# Which biaxial strain in the (11-20) plane gives AlGa3AsP3 (R3m) the right mean nearest-neighbour distance

At which biaxial strain in the (11-20) plane does AlGa3AsP3 (R3m) reach a mean nearest-neighbour distance of 2.323 Å, within 0.003 Å? We answer that by running PET-OMat-S+D3(BJ) calculations in UPET. Keep in mind that the choices are -4.5, -3, -1.5 and 0 %. We can't do a run at any other setting.

Starting at 0 %, we get 2.368 Å. We know that stretching a crystal usually moves its atoms apart. With the current value too high, the sensible next step is -1.5 %, and that gives 2.345 Å. From a straight line through the last two runs, the target should be around -2.9 %. We run at -3 %, the nearest available setting, and get 2.324 Å. That's within the tolerance of the target, so we can stop here.